Here 14 calcium vacancies are screened for a defect formation energy of 3.941 eV, with a tolerance of 0.300 eV, by calculating one candidate after the other with r2SCAN in the unnamed plane-wave code.

From earlier calculations, the outward shift of the neighbours of each candidate is already known:

```
candidate    crystal structure                                                               defect  mean outward shift of neighbours (Å)
Ba2CaWO6                  I4/m                                         Ca vacancy, cell of 39 atoms                                  0.04
CsCaH3                    R-3m  Ca vacancy, −1% biaxial strain in the (111) plane, cell of 44 atoms                                  0.09
SrCaF4                  P4/mmm                                         Ca vacancy, cell of 47 atoms                                  0.22
CaGa2O4                 spinel                                         Ca vacancy, cell of 27 atoms                                  0.04
CaLa2S4                  I-42d                                         Ca vacancy, cell of 27 atoms                                  0.20
CaCl2O4                      –                                  Ca vacancy, sheet, cell of 27 atoms                                  0.42
CaAu5                    F-43m                                         Ca vacancy, cell of 23 atoms                                 -0.03
CaFeSeO                   Pnma                                         Ca vacancy, cell of 31 atoms                                  0.34
Ca2Al3As3                 P4mm                 Ca vacancy (next to 8 Al and 4 As), cell of 31 atoms                                 -0.18
Ca3Ag3SbAs2              P-62m                                         Ca vacancy, cell of 26 atoms                                 -0.05
Ca3SiO5                    R3m                           Ca vacancy (site 1 of 3), cell of 26 atoms                                  0.25
CaNi3O4                  Pm-3n                                         Ca vacancy, cell of 31 atoms                                  0.01
Ca3Zn2Cu2P4              P-3m1                  Ca vacancy (next to 6 Cu and 6 P), cell of 32 atoms                                 -0.01
Ca2VO3                    C2/m                                         Ca vacancy, cell of 47 atoms                                  0.15
```

Among calcium vacancies, earlier results indicate that a larger outward shift of the neighbours usually goes with a higher defect formation energy. That trend is used to guide the search. Starting with the Ca vacancy in SrCaF4, the calculation gives 15.060 eV. That is too high, so the next candidate should have an outward shift of the neighbours that is smaller: the Ca vacancy in Ca2Al3As3, with -0.18 Å. It gives 1.409 eV. Drawing a straight line through the two most recent results suggests an outward shift of the neighbours near -0.11 Å, so the next candidate is the Ca vacancy in Ca3Ag3SbAs2, with -0.05 Å, which yields 3.486 eV. The last two results, joined by a straight line, suggest an outward shift of the neighbours of about -0.02 Å. That makes the Ca vacancy in CaAu5 the next choice, with -0.03 Å, and it returns 3.322 eV. The result for the Ca vacancy in CaAu5 moved away from the target, against the rule of thumb, so the outward shift of the neighbours is evidently not all that matters. The search continues regardless. Being too low, this calls for a candidate with an outward shift of the neighbours that is larger. The Ca vacancy in CaNi3O4, at 0.01 Å, gives 6.559 eV. A linear estimate from the last two results points to an outward shift of the neighbours of roughly -0.02 Å. The nearest remaining crystal is the Ca vacancy in Ca3Zn2Cu2P4 (-0.01 Å), and its result is 3.823 eV. That matches the target of 3.941 eV, and the search ends after six runs.